Searching crystals of space group P4/mmm for a wanted maximum zone-centre phonon frequency without LO shift

This entry searches 11 crystals of space group P4/mmm for one with a maximum zone-centre phonon frequency without LO shift of 333.64 cm⁻¹, allowing 30.00 cm⁻¹. I calculate candidates in turn with SevenNet-0, using SevenNet 0.13.0. Below, the candidates are listed with their mean nearest-neighbour distance, taken from earlier calculations.

```
candidate   mean nearest-neighbour distance (Å)
Ti2AlCuO6                                  2.05
Fe2SnPbO6                                  2.09
Sr2IrSnO6                                  2.19
Al2CuIrRu2                                 2.59
ZrSiGe2O6                                  2.00
NaAgO                                      2.21
ScTaCo2                                    2.63
Al2PdRu                                    2.60
Pt8Bi2Te                                   2.81
Zn3BN3                                     1.77
Zr2SN                                      2.45
```

The choice is guided by earlier results for crystals of space group P4/mmm. In these, crystals with a larger mean nearest-neighbour distance mostly have a lower maximum zone-centre phonon frequency without LO shift.

I start with Fe2SnPbO6, which gives 545.33 cm⁻¹. Too high, so I pick NaAgO, whose mean nearest-neighbour distance is larger at 2.21 Å. Its result is 527.32 cm⁻¹. Since the value is too high, a larger mean nearest-neighbour distance is needed. Zr2SN has 2.45 Å and gives 373.31 cm⁻¹. The last two results, on a straight line, call for a mean nearest-neighbour distance near 2.51 Å. Al2CuIrRu2 comes closest with 2.59 Å and gives 351.08 cm⁻¹. This is the crystal that was looked for, so the search ends here.